## A search of crystals that contain arsenic for a specified Young's modulus

Using r2SCAN+D3(BJ) in VASP, we compute the Young's modulus of 15 crystals that contain arsenic one by one until a candidate reaches 316.71 GPa within 3.00 GPa.

Earlier calculations give the following values of volume per atom for the candidates.

| candidate | volume per atom (Å³) |
|---|---|
| AsP (R3m) | 18.740 |
| BAs (zinc blende) | 13.538 |
| Ga3SbAsP (Imm2) | 23.430 |
| Al3BSb2As2 (Amm2) | 23.105 |
| In3SbAsP (Imm2) | 29.212 |
| In2AsP (P-4m2) | 26.694 |
| Al4As3P (P-43m) | 21.951 |
| In2SbAs (P-4m2) | 31.340 |
| AlGaIn2As4 (Pmm2) | 25.148 |
| Ga3As2P (Imm2) | 21.573 |
| Mg2AsCl (P3m1) | 22.498 |
| CdSnAs2 (I-42d) | 27.926 |
| SbAsTeSe2 (P2/m) | 26.721 |
| Al4SbAs3 (P-43m) | 24.120 |
| CdSnAs2 (R-3m) | 22.359 |

The choice of candidates follows a trend seen in earlier results for crystals that contain arsenic. In these, a larger volume per atom usually comes with a lower Young's modulus.

1. We start with Al4As3P and obtain a Young's modulus of 118.66 GPa.
2. The value falls short of the target. We therefore choose AsP, whose volume per atom is smaller at 18.740 Å³, and obtain 110.39 GPa.
3. The rule of thumb fails for AsP, whose result lies further from the target. The volume per atom alone thus does not determine the result, and we continue. A smaller volume per atom should raise the result, so we calculate BAs, with 13.538 Å³, and find 316.60 GPa.

This crystal is therefore the one we look for, and the search ends.